At what biaxial strain in the (0001) plane does the band gap of LaGaO3 (R-3c) come to 3.394 eV, within 0.030 eV? Calculations with PBEsol in VASP answer this. The available settings are limited to -1.5, -0.75, 0, +0.75 and +1.5 %.

The first calculation is done at 0 %. It comes out at 3.687 eV. That is too high, and a single run doesn't tell us which way to go, so a second run is made at +1.5 %. It gives 3.406 eV. The result is close enough to the target, so we are done after two runs.